Calculations with PBE in CP2K 2026.2 were used to find which of 16 crystals of four elements has a volume per atom of 18.118 Å³, within 0.800 Å³. We calculated one candidate at a time.

Each candidate is listed below with its known mean atomic mass.

| candidate | mean atomic mass (u) |
|---|---|
| Zr4CdGeC2 (P-6m2) | 71.74 |
| Li4YTaO6 (C2) | 32.80 |
| Ti2VSi5Ge (I4mm) | 39.97 |
| Hf4Nb2C3N3 (Pm) | 81.49 |
| Si2GeSn3O12 (P1) | 37.61 |
| Al4As2PN (R3m) | 37.84 |
| Al2InBN4 (P-42m) | 29.45 |
| ZrTi2NiSi4 (Pm) | 44.75 |
| ZnSnSbP (Pmm2) | 84.21 |
| Si2GeSnO8 (Immm) | 31.29 |
| Ta2WMoSi8 (C222) | 72.20 |
| Ba2ZnTeO6 (Fm-3m) | 56.36 |
| HfTiSiGe (Pm) | 81.77 |
| KBa4P3O (I4/mcm) | 77.48 |
| Si5GeSnC5 (Cm) | 32.65 |
| SrLi3AlTe4 (P-43m) | 71.76 |

The search is guided by a trend seen in earlier results for crystals of four elements. In these, a higher mean atomic mass is mostly accompanied by a larger volume per atom. The first calculation, for Si2GeSn3O12, gave 15.716 Å³. Since the value was below the target, we chose a crystal with a higher mean atomic mass. The choice was ZrTi2NiSi4, at 44.75 u, which gave 15.009 Å³. The result for ZrTi2NiSi4 moved away from the target, against the rule of thumb. So the mean atomic mass is not all that counts. With the result below the target, we turned to Ba2ZnTeO6, whose mean atomic mass of 56.36 u is higher. It yielded 14.314 Å³. Ba2ZnTeO6 did not follow the rule of thumb, since its result lay further from the target. The mean atomic mass is thus only a partial guide. With the result below the target, we turned to Zr4CdGeC2, whose mean atomic mass of 71.74 u is higher. It yielded 17.730 Å³. It is therefore the crystal that was looked for. The search required four runs.